## Crystals that contain fluorine: locating a target maximum zone-centre phonon frequency without LO shift

Which of 15 crystals that contain fluorine has a maximum zone-centre phonon frequency without LO shift of 724.26 cm⁻¹, within 40.00 cm⁻¹? Candidates are calculated one after another with PBEsol in Quantum ESPRESSO 7.5. Below, the candidates appear with their mean atomic mass, which is known in advance.

| candidate | mean atomic mass (u) |
|---|---|
| Na3Cl2F (I4/mmm) | 26.5 |
| CsCdF3 (cubic perovskite) | 60.5 |
| BaCdAsF (P4/nmm) | 85.9 |
| CsBrF (I4/mmm) | 77.3 |
| BiOF (R-3m) | 81.3 |
| KMgF3 (cubic perovskite) | 24.1 |
| NaScF4 (R-3m) | 24.0 |
| ZrHfN2F2 (P-4m2) | 56.0 |
| CsF (rock salt) | 76.0 |
| MgCd2F6 (P-3m1) | 40.3 |
| ScNbF8 (Amm2) | 29.0 |
| KCd2BO3F2 (R32) | 40.1 |
| NaHF2 (R-3m) | 15.5 |
| NaNF6 (Fm-3m) | 18.9 |
| CsZnF3 (cubic perovskite) | 51.1 |

For crystals that contain fluorine, earlier results show that the maximum zone-centre phonon frequency without LO shift is mostly lower where the mean atomic mass is higher. This rule guides which candidate comes next.

The first candidate is CsZnF3, with a maximum zone-centre phonon frequency without LO shift of 303.17 cm⁻¹. With the result too low, ScNbF8 is chosen for its lower mean atomic mass of 29.0 u. It returns 708.16 cm⁻¹. This crystal matches the target of 724.26 cm⁻¹ and is the one that was looked for. The search ends after two runs.